Reaching a set band gap in BeO (P4_2/mnm) by changing the biaxial strain in the (001) plane

For BeO (P4_2/mnm), which biaxial strain in the (001) plane brings the band gap to 7.155 eV, within 0.020 eV? We calculate it with PBEsol, using VASP 6.6.1. Only -2, -1, 0, +1 and +2 % are possible settings for a run here.

We start at 0 % and get 7.050 eV.

The value falls short, but one run gives no direction. At -2 % we get 7.256 eV.

A linear estimate through the last two runs points to about -1.0 %. We run the nearest setting, -1 %, and obtain 7.157 eV.

That lands within the tolerance around the target 7.155 eV, and we stop.

Here are all of those runs together, in the order we ran them.

```
strain (%),band gap (eV)
0,7.050
-2,7.256
-1,7.157
```